The share of Si replaced by C at which Si3Ge5 (P-43m) reaches a given shear modulus

The task here is to find the share of Si replaced by C at which the shear modulus of Si3Ge5 (P-43m) comes to 53.7 GPa, within 1.0 GPa. We answer it by calculation with PET-OMat-S in UPET. Only a discrete set of settings can be examined here, namely 0, 33.3, 66.7 and 100 %.

We begin at 0 % and obtain 50.6 GPa. The first run used a setting at one end of the available range, and its value came out too low. Only the settings on one side of it therefore remain, and the next is 66.7 %, which gives 58.9 GPa. A straight line through the last two runs reaches the target at about 25 %. The nearest setting available is 33.3 %, which gives 53.5 GPa. This lies within the tolerance of the target, so the search ends after three runs.